The task is to find the biaxial strain in the (010) plane at which TaFePb2O6 (Pmm2) has a volume per atom of 13.24 Å³. A deviation of 0.03 Å³ is allowed. Each run is a calculation with PBE, done in VASP. Calculations are available only at -2, -1, 0, +1 and +2 %.

The first run is at 0 %. It gives 13.39 Å³. The value so far is too high. We know that stretching a crystal usually gives it more volume. So the next setting is −2 %, on the side this points to. It gives 13.07 Å³.

A straight line through the last two runs reaches the target at about −0.9 %. The nearest setting available is −1 %. It gives 13.23 Å³. The result lies within the tolerance. We are done after three runs.